Task: find the biaxial strain in the (0001) plane at which InBP2 (R3m) has a density of 4.44 g/cm³ (tolerance 0.01 g/cm³). Method: PBEsol, in VASP. The admissible settings are -1.2, 0, +1.2 and +2.4 %, and no others.

First run, at 0 %: 4.36 g/cm³.

It is known that stretching a crystal usually lowers its density. With the value too low, the search moves to -1.2 %, which gives 4.44 g/cm³.

4.44 g/cm³ at -1.2 % is within the tolerance. Search finished after two runs.